Our task is to find, among 14 crystals of space group I4/m, a crystal with a mean nearest-neighbour distance of 2.17 Å, within 0.05 Å. Each candidate is calculated in turn with PBEsol, using GPAW 26.7.0. The table below lists the mean atomic mass of every candidate, which is known in advance.

| candidate | mean atomic mass (u) |
|---|---|
| Ga2Te5 | 111 |
| Mg5TeSe4 | 57 |
| Ba4Sr | 127 |
| BaTiO3 | 47 |
| Sr2FePbO6 | 53 |
| SnO2 | 50 |
| Pb5TeS4 | 129 |
| Ba5TeSe4 | 113 |
| Ba2ZrPbO6 | 67 |
| PbTiO3 | 61 |
| Sr2SnPbO6 | 60 |
| AlPd4 | 91 |
| Sc4InN5 | 36 |
| Ag4TeSe5 | 95 |

Since earlier results for crystals of space group I4/m mostly pair a higher mean atomic mass with a larger mean nearest-neighbour distance, we can use the mean atomic mass to steer the search among these candidates.

Beginning with Mg5TeSe4, we find a mean nearest-neighbour distance of 2.68 Å.

As the last result is too high, we pick Sc4InN5, whose mean atomic mass of 36 u is lower, and find 2.19 Å.

With this result inside the tolerance, we have found the crystal we were looking for.